### Screening crystals that contain gallium for a target band gap

This search goes through 13 crystals that contain gallium, calculating the band gap of each in turn with PBE in VASP, until one reaches 3.00 eV within 0.10 eV.

Earlier calculations give the volume per atom of each candidate:

```
candidate    structure  volume per atom (Å³)
GaMo3            Pm-3n                15.319
LaNdCrGa6        F-43m                20.172
SrGa2           P6/mmm                26.324
NaAlGaAgO4       P-3m1                12.030
Sc2GaIn3N6          Cm                12.092
Al3Ga4InSb8       P3m1                30.898
Sc2GaInO6          R32                11.870
AlGa7As7P           Cm                23.330
Sc3Al2GaN6        C2/m                10.219
YGaTl            P-62m                24.276
Zn2Ga2O5      P6_3/mmc                11.422
AlGa3O6            R32                 9.766
Al2Ga3Sb3N2        R3m                21.007
```

Among crystals that contain gallium, earlier results show that a larger volume per atom mostly goes with a smaller band gap, and the choice follows this.

First up: AlGa7As7P, with a band gap of 0.44 eV.

Below target, so the search moves to a smaller volume per atom: AlGa3O6 at 9.766 Å³ gives 2.96 eV.

The search ends here, after two runs: this crystal meets the target, 3.00 eV.